Calculations with PBEsol in VASP seek the biaxial strain in the (001) plane at which the band gap of Pb5Te4S (I4/mmm) equals 0.41 eV, within 0.01 eV. The possible settings are -1, 0, +1 and +2 %. Values between them were not calculated.

At 0 %, the first result is 0.29 eV. This lies below the target. To find the direction, a run at -1 % follows. It yields 0.21 eV. The value moved away from the target. So +2 %, in the other direction, is tried next. It gives 0.41 eV. This is close enough to the target. The search took three runs in all.